I ran TASK in GPAW to find the pressure at which BeTe (zinc blende) reaches a band gap of 3.040 eV. The tolerance was 0.020 eV. The structures were not relaxed with the method used here. That step was done with PBEsol. The settings available to me are 0, 2, 4 and 6 GPa, and nothing in between.

Starting at 2 GPa, I got 2.923 eV. The value is below the target. With a single run the direction is unclear, so I tried 0 GPa. That gives 3.034 eV. That is within the tolerance, so the search stops here.